Target: a density of 6.622 g/cm³, within 0.200 g/cm³, among 11 crystals that contain lithium. Each candidate is calculated in turn with PBE in VASP.

The mean atomic mass of each candidate is already known:

\begin{tabular}{lr}
\hline
candidate & mean atomic mass (u) \\
\hline
LiLuC (P4/mmm) & 65 \\
LiHf4O3 (P-6m2) & 96 \\
LiPdC4 (P4/mmm) & 27 \\
LiY (CsCl type) & 48 \\
LiMg2Sn2 (P-3m1) & 59 \\
CaLi2O2 (P-4m2) & 17 \\
Li2H (P6\_3/mmc) & 5 \\
LiH2 (I4/m) & 3 \\
Li2AlO2 (R-3m) & 15 \\
LiH2 (Fddd) & 3 \\
LiZrN (P1) & 37 \\
\hline
\end{tabular}

In crystals that contain lithium, earlier results link a higher mean atomic mass mostly to a higher density. This trend guides which candidate comes next. Li2H comes first and gives 0.714 g/cm³. To raise the result, LiLuC is chosen for its higher mean atomic mass of 65 u. It gives 6.517 g/cm³. This lies within tolerance, so this crystal is the one sought.